The band gap of AlAgSe2 (I-42d) is to be brought to 1.131 eV (tolerance 0.009 eV) by varying the biaxial strain in the (110) plane. Each run uses PBE+D3(BJ) in CP2K 2026.2. Runs can be set up at -3, -1.5, 0, +1.5 and +3 %. Intermediate settings are not possible.

Initial setting 0 %. Result: 1.238 eV.

Too high. One run does not show which way to go, so a second run at −1.5 %: 1.283 eV.

A linear estimate gives about +3.6 %. Run at +3 %, nearest possible: 1.134 eV.

The target was 1.131 eV, and this result is within tolerance. Done.